The task is to find, among 11 crystals that contain indium, a crystal with a formation energy of -0.287 eV/atom. The tolerance is 0.070 eV/atom. The calculations use PBE in the unnamed plane-wave code, one candidate at a time.

Earlier calculations give the volume per atom of each candidate. The table lists them.

```
candidate,structure,volume per atom (Å³)
In4Cu,I4/mmm,23.603
InClO,Fddd,16.756
ScAl3In2N6,P3m1,13.036
Al3Ga2InTe4S4,Pm,26.066
InAu3O2,Pmma,20.138
Na8Al3InPb4,P-6m2,29.601
Al3In3SbAs3P2,P31m,26.326
V2In4O7,P-3m1,18.366
Sc7InN8,C2/m,11.675
ZnAlInO4,R3m,11.587
GaIn2Te2S2,Pm,30.468
```

We use a rule from earlier results for crystals that contain indium. In these crystals, the formation energy mostly rises with the volume per atom. So a larger volume per atom points to a higher formation energy.

The search begins with ScAl3In2N6, which gives -0.810 eV/atom. Since the result is too low, the next candidate has a larger volume per atom. It is InClO, whose volume per atom is 16.756 Å³. The calculation gives -1.085 eV/atom. Against the rule of thumb, InClO moved the value away from the target. The volume per atom is therefore not the only thing that matters. The search proceeds. Since the result is too low, the next candidate has a larger volume per atom. It is Al3Ga2InTe4S4, whose volume per atom is 26.066 Å³. The calculation gives -0.449 eV/atom. A straight line through the last two results puts the target at a volume per atom of about 28.437 Å³. Among the remaining candidates, Na8Al3InPb4 comes nearest, at 29.601 Å³. It gives -0.002 eV/atom. A linear estimate from the last two results points to a volume per atom of about 27.347 Å³. The closest remaining candidate is Al3In3SbAs3P2, with 26.326 Å³. Its result is -0.313 eV/atom. The result lies within the tolerance. So this is the crystal sought.